Among 11 films with (110) faces that contain gold, one with a work function of 4.179 eV, within 0.060 eV, was sought. Each candidate was calculated in turn with PBE in VASP 6.6.1. The candidates, with their mean nearest-neighbour distance from earlier calculations, were as follows.

| candidate | crystal structure | film | mean nearest-neighbour distance (Å) |
|---|---|---|---|
| Zn2CoAu(110) | P4/mmm | 4.4 Å | 2.50 |
| Mn2NiAu(110) | P4/mmm | 4.2 Å | 2.51 |
| LuAu(110) | CsCl type | 15.0 Å | 3.00 |
| LuAuSn(110) | half-Heusler | 9.4 Å | 2.85 |
| CdAuSb(110) | half-Heusler | 9.4 Å | 2.83 |
| NiAu2Pd(110) | P4/mmm | 6.2 Å | 2.66 |
| LaAu2Sn(110) | Heusler | 7.7 Å | 3.09 |
| Ti2Cu5Au3(110) | – | 10 Å, Ti at the surface | 2.67 |
| MnCo2Au(110) | Pmm2 | 8.6 Å | 2.46 |
| CuAu(110) | P4/mmm | 6.1 Å | 2.71 |
| Au(110) | bcc | 7.0 Å | 2.86 |

The choice was guided by earlier results for films with (110) faces that contain gold, in which a larger mean nearest-neighbour distance mostly went with a smaller work function.

The first candidate was LuAu(110), with a work function of 3.593 eV. The value was below the target. A smaller mean nearest-neighbour distance was needed, and CdAuSb(110), at 2.83 Å, gave 4.267 eV. By a straight line through the last two points, the target lay at a mean nearest-neighbour distance of about 2.85 Å. Among the remaining candidates LuAuSn(110) was nearest (2.85 Å) and gave 3.936 eV. Search stopped after three runs. The results and the guiding rule placed the mean nearest-neighbour distance of the wanted crystal between 2.83 Å and 2.85 Å. No candidate left untried had a mean nearest-neighbour distance in that interval. Closest result: CdAuSb(110), with 4.267 eV.